This search concerns 9 crystals that contain zinc, of which one with a minimum direct gap within 0.1 eV of 2.5 eV is to be found. Each candidate is evaluated separately in CP2K with PBE. Prior to these calculations, the structures had been relaxed using PBEsol. The table below lists the candidates together with their mean atomic mass, which is available beforehand.

```
candidate           mean atomic mass (u)
Zn3CdO4 (P3m1)                      46.6
Zn3SeS2 (P3m1)                      56.5
ZnCd3S4 (Pm)                        66.4
BaZnAsF (P4/nmm)                    74.2
Zn4SiGeO8 (I-4)                     35.0
Zn6Cd2Se3S5 (P3m1)                  63.4
Sc3Zn2AlO8 (R-3m)                   30.0
ZnGeN2 (P2_1/c)                     41.5
Mg3ZnO4 (Pm-3m)                     25.3
```

The choice of candidates is guided by earlier results for crystals that contain zinc, in which a higher mean atomic mass mostly goes with a smaller minimum direct gap.

The search begins with ZnGeN2, giving 1.7 eV.

Being below the target, the result points to a lower mean atomic mass. For Sc3Zn2AlO8 (mean atomic mass 30.0 u), the calculation gave 3.3 eV.

A linear estimate from the last two points places the target near a mean atomic mass of 35.8 u. The closest remaining candidate is Zn4SiGeO8, at 35.0 u, which yielded 2.5 eV.

The value falls within the tolerance, so the search was stopped at this crystal.